The task is to find, among 12 crystals that contain copper, a crystal whose mean nearest-neighbour distance is 2.4135 Å to within 0.0200 Å. The mean nearest-neighbour distance is computed with PET-OMat-S in UPET 0.3.1, one crystal after another. Below is the mean atomic mass of each candidate, known before the search starts.

```
candidate    structure  mean atomic mass (u)
GaCu2Ir        Heusler                    97
SrCu2Sb2        P4/nmm                    92
CoCu              Cmme                    61
Co2NiCu2          P3m1                    61
CuAg5Sn2          Pmm2                   105
Al4CoNi2Cu        Pmmm                    43
In2CoNiCu2       P-6m2                    79
ZnCuS2           P-4m2                    48
Al3CuAs2S2       P-4m2                    45
Al4Ni3Cu2Ru       P3m1                    51
Y3CuTeSeS3         P-6                    70
Cu3TeS3Cl          R3m                    56
```

Earlier results for crystals that contain copper show that those with a higher mean atomic mass mostly have a larger mean nearest-neighbour distance. We use this to decide which candidate to try next.

Our first candidate, Y3CuTeSeS3, gives 2.4825 Å.

The value exceeds the target. Next is CoCu, with a lower mean atomic mass, namely 61 u. The calculation gives 2.4139 Å.

So this is the crystal we were looking for.